This study searches among 13 sheets that contain sulfur for one with a minimum direct gap of 0.73 eV, to within 0.06 eV, calculating candidates one by one with r2SCAN+rVV10 in VASP 6.6.1. The mean nearest-neighbour distance of each candidate is already known from earlier calculations and is listed in the table below.

| candidate | form | mean nearest-neighbour distance (Å) |
|---|---|---|
| Ge2Sb2S5 | turned 180°, S over S | 2.668 |
| In2SeS | single layer | 2.583 |
| SnSeS | single layer | 2.625 |
| GaInS2 | 3 layers | 2.429 |
| Bi2S3 | single layer | 2.775 |
| Ga2SeS | single layer | 2.394 |
| Sn2SeS3 | 3 layers | 2.592 |
| WTeS | single layer | 2.525 |
| WMoSe2S2 | 2 layers | 2.447 |
| WMoSeS3 | single layer | 2.421 |
| GeSb2Te3S | single layer | 2.895 |
| Sn2SeS | 2 layers | 2.625 |
| ScGe2SbS5 | single layer | 2.627 |

In earlier results for sheets that contain sulfur, candidates with a larger mean nearest-neighbour distance have mostly had a smaller minimum direct gap. This is used here to narrow the choice.

The first calculation, for WTeS, yields a minimum direct gap of 1.68 eV. As the result exceeds the target, we turn to a crystal with a larger mean nearest-neighbour distance, namely Ge2Sb2S5 (2.668 Å), which yields 0.75 eV. This crystal is therefore the one that was looked for, and the search ends here.